This entry seeks the pressure at which Ba3Hf3Al2 (P-4m2) has a lattice parameter a of 4.847 Å. A deviation of 0.010 Å is accepted. The runs use PBEsol in VASP 6.6.1. Only the settings 0, 1.5, 3 and 6 GPa are available for runs.

Run one is at 6 GPa. It gives 4.685 Å. The value so far is too low. It is known that pressure usually shortens the lattice parameters. The next setting is chosen on the side this points to. That setting is 1.5 GPa. It gives 4.811 Å. A straight line through the last two runs reaches the target at about 0.2 GPa. The nearest available setting is 0 GPa. It gives 4.867 Å. No available setting meets the target of 4.847 Å. The two neighbouring settings 0 GPa and 1.5 GPa bracket it. Both results fall outside the tolerance. The nearest is 0 GPa, which gives 4.867 Å. Linear interpolation puts the target near 0.5 GPa.

The following table records each run described above, from first to last.

```json
[
  {"pressure (GPa)": 6, "a (Å)": 4.685},
  {"pressure (GPa)": 1.5, "a (Å)": 4.811},
  {"pressure (GPa)": 0, "a (Å)": 4.867}
]
```